### Band gap as a selection criterion for crystals that contain gallium

A band gap of 1.22 eV, within 0.10 eV, is the target of this search among 15 crystals that contain gallium. For each candidate, the band gap is obtained from a separate PBE calculation in FLEUR MaX-R8.1. The geometries are those obtained from an earlier relaxation with PBEsol.

For all candidates, the mean atomic mass is available in advance, as listed below.

```
candidate           structure  mean atomic mass (u)
Y2Sc4GaInN8                Pm                  40.9
Ga2Rh5As                 Pbam                  91.1
YGa2InO6                P-3m1                  43.9
Sc3GaN4                  Pmmm                  32.6
Ga3Ir                P4_2/mnm                 100.3
ScGaO3               P6_3/mmc                  32.5
GaInCu2O4                P2/m                  47.0
Ga4Ag                    Ccce                  77.4
Ga2AsP                    R3m                  61.3
LiGaAg2               Heusler                  73.1
AlGaO3       cubic perovskite                  28.9
GaAlSb2                P4/mmm                  85.1
AlGa3In2P6                 Cm                  54.3
ScAlGa2N4               P-42m                  33.4
GaAlSb2                 P-4m2                  85.1
```

For crystals that contain gallium, it is known from earlier results that a higher mean atomic mass is mostly accompanied by a smaller band gap. This trend is used to select the next candidate. The calculation of GaAlSb2 (P-4m2) is carried out first and gives 0.47 eV. The last result falls short of the target. A candidate with a lower mean atomic mass is therefore calculated: Ga2AsP (61.3 u), which yields 1.03 eV. A linear estimate from the last two results places the target near a mean atomic mass of 53.2 u. The closest remaining candidate is AlGa3In2P6, at 54.3 u, which yields 1.28 eV. The search ends here, since this crystal reaches the target of 1.22 eV within the tolerance after three runs.